**Finding a target band gap among crystals that contain selenium**

We search 12 crystals that contain selenium for a band gap of 1.12 eV within 0.10 eV, running PBE in Quantum ESPRESSO 7.5 for one candidate after another. The geometries used here were relaxed with r2SCAN in a separate step. For all candidates, the mean atomic mass is known in advance:

| candidate | structure | mean atomic mass (u) |
|---|---|---|
| AuSbTeSe | R3m | 131.3 |
| Pd4Se | P-42_1c | 100.9 |
| Na3SbSe4 | I-43m | 63.3 |
| GaInTl2Se4 | I-42m | 113.6 |
| AuBiTeSe | R3m | 153.1 |
| ZrSnPb2Se6 | Cm | 109.8 |
| Mg2Zn2Cd4Te5Se3 | Pm | 94.0 |
| YSeF | R-3m | 62.3 |
| Zn4Cd4Te5Se3 | Pm | 99.1 |
| Mg4Cd4Te5Se3 | Pm | 88.9 |
| Ba3WSe6 | Fm-3m | 107.0 |
| Rb2Li2SeS | P4mm | 49.3 |

Previous results for crystals that contain selenium show mean atomic mass and band gap moving in opposite directions in most cases, with a higher mean atomic mass usually paired with a smaller band gap. This guides the selection.

The search begins with Ba3WSe6, whose band gap is 0.00 eV. The value falls short. Na3SbSe4, with a lower mean atomic mass of 63.3 u, is tried next and gives 1.07 eV. This is within tolerance: Na3SbSe4 gives 1.07 eV for a target of 1.12 eV, after two runs.